We look for the crystal among 12 crystals of space group F-43m that contain sulfur whose density is 3.55 g/cm³, within 0.07 g/cm³, and calculate the density of one candidate at a time with PBE in VASP 6.6.1. The known mean atomic mass of the candidates is collected in the following table.

| candidate | mean atomic mass (u) |
|---|---|
| Cr4AlAuS8 | 49.2 |
| Cr4GaCuS8 | 42.7 |
| Cr4AlAgS8 | 42.8 |
| PtTeS | 118.2 |
| MgIn4CdS8 | 60.9 |
| MgZnIn4S8 | 57.5 |
| Cd2SeS | 84.0 |
| V4AlS8 | 37.5 |
| BaPbSO6 | 52.5 |
| Cr4FeCuS8 | 41.7 |
| VCr4CuS8 | 41.4 |
| Cr4AlCuS8 | 39.6 |

Earlier results indicate that, within crystals of space group F-43m that contain sulfur, the density is mostly higher where the mean atomic mass is higher. This trend guides the selection.

The first candidate is Cr4GaCuS8, and its density is 4.00 g/cm³. Since the value is too high, the search moves to V4AlS8, whose mean atomic mass is lower at 37.5 u. Its result is 3.53 g/cm³. This meets the target of 3.55 g/cm³, so this crystal is the one sought.